This memo describes a search among 8 single layers for a crystal whose electron affinity is 2.4 eV, within 0.1 eV. Each candidate is calculated in turn with SCAN in GPAW 26.7.0. The crystal structures had been relaxed with rev-vdW-DF2 before these calculations were run. Previous calculations provide the band gap for all candidates, summarised here.

| candidate | band gap (eV) |
|---|---|
| BSb | 0.464 |
| MoTe2 | 1.213 |
| GeSe | 1.249 |
| Ge2SeS | 1.480 |
| PtSnSe4 | 1.101 |
| InBr | 2.899 |
| BN | 5.245 |
| WTe2 | 1.193 |

Among single layers, a larger band gap has mostly gone together with a smaller electron affinity in earlier results, and the search uses this to choose the next candidate. The search begins with MoTe2. Its electron affinity is 3.8 eV. The result is above the target. We therefore move to a crystal with a larger band gap, namely InBr (2.899 eV), which gives 2.4 eV. The result lies within the tolerance, which makes this the crystal the search set out to find.